This search looks for the pressure that brings the lattice parameter a of CoNiRu2Si8 (P4mm) to 3.77 Å (tolerance 0.01 Å). Calculations use PBE in VASP. The available settings are limited to 0, 3, 6 and 12 GPa, and the answer must be sought among these.

At 0 GPa the first run comes out at 3.80 Å. 3 GPa is the next setting to try, since the current value is too high and pressure usually shortens the lattice parameters. It comes out at 3.77 Å. That is within the tolerance, so the search stops here after two runs.